The goal is to find the strain along [0001] under uniaxial stress at which the Fermi velocity of WMoN2 (P-3m1) comes to 7.06 ×10⁵ m/s, give or take 0.01 ×10⁵ m/s. The tool for this is PBE, run in GPAW. Runs were possible at a fixed set of values, namely 0, +0.5, +1 and +1.5 %.

A first run at 0 % returns 7.19 ×10⁵ m/s. The first result, from an end of the range, was too high. All remaining settings lie on one side of it. The next choice is +1 %. That run returns 7.12 ×10⁵ m/s. By a linear estimate, the target lies near +1.86 %. The next run uses the closest setting, +1.5 %. It returns 7.06 ×10⁵ m/s. This result is close enough to the target of 7.06 ×10⁵ m/s. The search is over after three runs.